The task is to identify which of 9 crystals of space group P-6 has a density of 3.19 g/cm³ within 0.40 g/cm³. Candidates are calculated one after another with LDA, using Quantum ESPRESSO.

For all candidates, the mean atomic mass is available beforehand. The values are listed below.

| candidate | mean atomic mass (u) |
|---|---|
| Ti3Co3Si2Ge | 49.9 |
| Ti2Ru2AsP | 67.3 |
| Mg4AsBr4Cl | 52.7 |
| Ta2NbN3 | 82.8 |
| Ta2RuN3 | 84.2 |
| Ta2VN3 | 75.8 |
| Sc2Ru2AsP | 66.3 |
| V3Al3N8 | 24.7 |
| Ta2WN3 | 98.0 |

Candidates were chosen with reference to earlier results for crystals of space group P-6, which show that a higher mean atomic mass mostly goes with a higher density.

1. For Ti2Ru2AsP, the first candidate, the density is calculated to be 8.08 g/cm³.
2. A crystal with a lower mean atomic mass is required because the result lies above the target. Mg4AsBr4Cl, with a mean atomic mass of 52.7 u, is calculated next and gives 3.33 g/cm³.

This is within the tolerance of the target, 3.19 g/cm³, and this crystal is therefore identified as the one sought. The search ended after two runs.